## Steering HfTi3Si2Ge2 (Pm) towards a target volume per atom through the strain along [100] under uniaxial stress

We set out to find which strain along [100] under uniaxial stress gives HfTi3Si2Ge2 (Pm) a volume per atom of 16.06 Å³, within 0.01 Å³, by calculating with PBE in VASP. The calculations can only be run at a fixed set of settings, however: -3.6, -2.4, -1.2 and 0 %.

The first run, at 0 %, gives 16.17 Å³. At this point the value is too high. It is well established that stretching a crystal usually gives it more volume, so -1.2 % is the sensible next step. It gives 16.06 Å³. That lies within the tolerance, and no further runs are needed.